### Finding a crystal with a target formation energy among crystals of three elements

Here the search is over 9 crystals of three elements for a formation energy of 0.9437 eV/atom, allowing 0.0500 eV/atom. The calculations are done one at a time with PBE in Quantum ESPRESSO. The mean atomic mass is already known for every candidate, as listed below.

| candidate | mean atomic mass (u) |
|---|---|
| Ga4BAs5 (R3m) | 66.43 |
| CoAuC2 (Amm2) | 69.98 |
| Ga3In2P5 (I-4m2) | 59.37 |
| K2SiO3 (C2/c) | 25.71 |
| KBiO3 (R-3) | 59.21 |
| VCoSi (half-Heusler) | 45.99 |
| Si5Ge2Sn (R3m) | 50.55 |
| HgSbS2 (P3m1) | 96.62 |
| Al6CoNi2 (P-3m1) | 37.58 |

Earlier results for crystals of three elements suggest that a higher mean atomic mass usually goes with a higher formation energy, and we use that to guide the choice. The first candidate, Si5Ge2Sn, gives 0.0854 eV/atom. Since the result is too low, I moved to a crystal with a higher mean atomic mass, namely CoAuC2 (69.98 u), which gives 0.9560 eV/atom. This crystal matches the target within tolerance, which ends the search.